## Which of the crystals that contain nitrogen has the wanted elastic constant C13

Target elastic constant C13: 74.3 GPa, within 3.0 GPa. Candidates: 10 crystals that contain nitrogen. Calculated one by one, MACE-MPA-0+D3(BJ), MACE. Below is the formation energy for every candidate, taken from earlier calculations.

| candidate | structure | formation energy (eV/atom) |
|---|---|---|
| Ca2TaGaN4 | P4mm | -1.06 |
| BaSiN2 | P3m1 | -0.35 |
| NaN3 | R-3m | -0.27 |
| TaAgN2 | R-3m | -0.52 |
| ScAlGa2N4 | P-42m | -1.06 |
| AlGaB2N4 | P-6m2 | -0.21 |
| KTiCuN2 | P-4m2 | -0.61 |
| MgGeN2 | P3m1 | -0.55 |
| Al4GaInN6 | P3m1 | -1.10 |
| LuAl2CNO | R-3m | -1.77 |

Earlier results on crystals that contain nitrogen: as the formation energy rises, the elastic constant C13 mostly falls. A higher formation energy usually means a lower elastic constant C13. This guides which candidate to try.

Began with KTiCuN2, which gives 37.8 GPa. This is below the target, so a crystal with a lower formation energy is next: Ca2TaGaN4, with -1.06 eV/atom. It gives 72.6 GPa. The crystal we looked for is found. The search ends.